This search covers 13 crystals that contain lithium. It looks for a band gap of 1.23 eV, within 0.20 eV. Each run is an optB88-vdW calculation in CP2K 2026.2 for a single candidate. Before these calculations, all structures were relaxed with PBEsol.

The mean atomic mass is available for all candidates. The table shows it.

\begin{tabular}{lrr}
\hline
candidate & structure & mean atomic mass (u) \\
\hline
LiBiTeSe & Pmn2\_1 & 105.6 \\
LiAuCl2 & P4/mmm & 68.7 \\
Li2HF & C2/m & 8.5 \\
LiPd3Pt6 & Pm & 149.7 \\
LiAgCl2 & P4/mmm & 46.4 \\
Li6H5F & C2/m & 5.5 \\
Li9PN2 & R-3m & 10.1 \\
LiNbO3 & P2\_1/c & 29.6 \\
LiNbO3 & R3c & 29.6 \\
NaLi2Sc3N3Cl3 & Cm & 26.7 \\
Li4TaV2BiO12 & R3 & 35.6 \\
LiGa2Ir & Heusler & 84.7 \\
Li3Al2 & R-3m & 15.0 \\
\hline
\end{tabular}

For crystals that contain lithium, earlier results link the mean atomic mass to the band gap. A higher mean atomic mass mostly means a smaller band gap. Candidates are chosen accordingly.

NaLi2Sc3N3Cl3 is calculated first. It gives 3.50 eV. The last result is too high. A crystal with a higher mean atomic mass is next. This is LiGa2Ir, with a mean atomic mass of 84.7 u. It gives 0.00 eV. Linear estimate: mean atomic mass of about 64.3 u. Nearest remaining candidate: LiAuCl2, at 68.7 u. Result: 0.40 eV. By a straight line through the last two points, the target needs a mean atomic mass of about 35.5 u. Of the remaining crystals, Li4TaV2BiO12 is closest with 35.6 u. It yields 1.40 eV. With 1.40 eV, Li4TaV2BiO12 matches the target of 1.23 eV. No further candidates are calculated.